We seek the pressure at which HgSnTeSe (Ima2) attains a mean nearest-neighbour distance of 2.853 Å, within 0.002 Å, using PBE calculations in CP2K 2026.2. Calculations are, however, available only at 0, 1.5, 3 and 6 GPa, so the answer must be drawn from these settings alone.

Starting at 0 GPa, one obtains 2.882 Å.

Because pressure usually brings the atoms closer together, a value that is too high indicates which side of the range to explore. The next run, at 3 GPa, yields 2.853 Å. As this is within the tolerance of the target, the search is complete, having required two runs in all.